**Biaxial strain in the (0001) plane as a control parameter for the density of ZnSiN2 (R-3m)**

The aim was to identify the biaxial strain in the (0001) plane at which ZnSiN2 (R-3m) has a density of 5.92 g/cm³, within 0.01 g/cm³. To this end, PBE calculations were carried out with VASP 6.6.1. Only the settings -3, -2, -1 and 0 % could be sampled in the calculations.

A first run at 0 % gave 5.73 g/cm³.

The value obtained so far was too low. Since stretching a crystal usually lowers its density, the search moved to -2 %, which gave 5.92 g/cm³.

This result agrees with the target within the tolerance, so that no further runs were required.